One by one, 12 crystals of the CdI2 type are calculated with LDA in SIESTA, with the goal of finding a maximum zone-centre phonon frequency without LO shift of 437.68 cm⁻¹ within 20.00 cm⁻¹.

The following table gives the mean atomic mass, already available for all candidates.

```
candidate  mean atomic mass (u)
HfS2                       80.9
VTe2                      102.0
ZrS2                       51.8
SnSe2                      92.2
TaO2                       71.0
VSe2                       69.6
GeSe2                      76.9
HfTe2                     144.6
NaGe2                      56.1
VS2                        38.4
ZrTe2                     115.5
SiO2                       20.0
```

Within crystals of the CdI2 type, earlier results link a higher mean atomic mass to a lower maximum zone-centre phonon frequency without LO shift in most cases, which offers a guide for the search.

We begin with VSe2, for which the calculation gives 358.50 cm⁻¹. As the value is too low, the next candidate should have a lower mean atomic mass. For NaGe2, with 56.1 u, the calculation gives 255.37 cm⁻¹. The result for NaGe2 moved away from the target, against the rule of thumb, so the mean atomic mass is evidently not all that matters. The search continues. Being below the target, this result leads us to SiO2, which has a lower mean atomic mass of 20.0 u. The calculation returns 853.27 cm⁻¹. Drawing a straight line through the two most recent results, the target corresponds to a mean atomic mass of roughly 45.1 u. Of the candidates left, ZrS2 (51.8 u) is nearest, and its result is 331.26 cm⁻¹. Fitting a straight line to the last two results places the target at a mean atomic mass of about 45.3 u. Among those left, VS2 with 38.4 u comes closest, and the calculation returns 450.54 cm⁻¹. At 450.54 cm⁻¹, VS2 satisfies the target, so the search stops here.